**Finding the pressure that gives MoS2 (P6_3/mmc) the wanted refractive index**

This entry tracks the search for the pressure that brings the refractive index of MoS2 (P6_3/mmc) to 3.65, within 0.01, using PBE+D3(BJ) calculations in VASP 6.6.1. Runs exist for 0, 2, 4 and 8 GPa and for no other settings.

Starting at 0 GPa, we get 3.57.

At the end of the range, the first run gave a value that is too low. That leaves settings on one side only. Next is 2 GPa, which gives 3.65. It is within the tolerance, so the search is done after two runs.